The aim of this part of the work was to locate the share of Se replaced by S for which the volume per atom of As2Se3 (C2/m) equals 21.8 Å³ within a tolerance of 0.2 Å³. The calculations were carried out with PBE+D3(BJ) in VASP 6.6.1. Since runs are possible only at 0, 33.3, 66.7, 83.3 and 100 %, the answer is restricted to these values.

The first calculation, at 83.3 %, gives 20.9 Å³.

As this falls short of the target and the direction of the dependence was not yet known, we made a second run at 66.7 % and obtained 21.3 Å³.

Drawing a straight line through the last two points suggests that the target is reached at roughly 46 %. At the nearest available setting, 33.3 %, the calculation yields 22.1 Å³.

The search ended without a suitable setting. The results for the neighbouring settings 33.3 % and 66.7 % bracket the target of 21.8 Å³, but neither lies within the tolerance. The closer of the two is 33.3 %, at 22.1 Å³, and linear interpolation between them places the target at about 46 %.